At which biaxial strain in the (0001) plane does the mean nearest-neighbour distance of ScAlGa2N4 (R3m) reach 2.164 Å, within 0.001 Å? Calculations with vdW-DF in SIESTA should answer this. Calculations can be done at -0.8, 0, +0.8 and +1.6 % and at no other setting.

We start at 0 % and get 2.154 Å. So far the result is too low. We know that stretching a crystal usually moves its atoms apart. That points to +1.6 %, which gives 2.174 Å. A straight line through the last two runs reaches the target at about +0.80 %. The nearest available setting is +0.8 %, which gives 2.164 Å. That matches 2.164 Å within the tolerance, so no more runs are needed.